Target: an in-plane stress of 1.78 GPa for Zn3Ni3AuPt (P-4m2), to within 0.20 GPa, by varying the biaxial strain in the (100) plane. Calculations were done with PET-OMat-S in UPET. Only -1.6, -0.8, +0.8 and +1.6 % can be used as settings for the runs.

We started at -1.6 %, which gives -2.77 GPa. More stretching needs more tensile stress, as is well established. With the value too low, the search moves to -0.8 % and obtains -1.31 GPa.

The last two points, joined by a straight line, meet the target at about +0.89 %. We used +0.8 %, the nearest setting, which gives 1.02 GPa. From the last two runs, a linear estimate gives roughly +1.32 %. The run at +1.6 %, the closest available, yields 1.88 GPa. This is close enough to 1.78 GPa, and the search ends after four runs.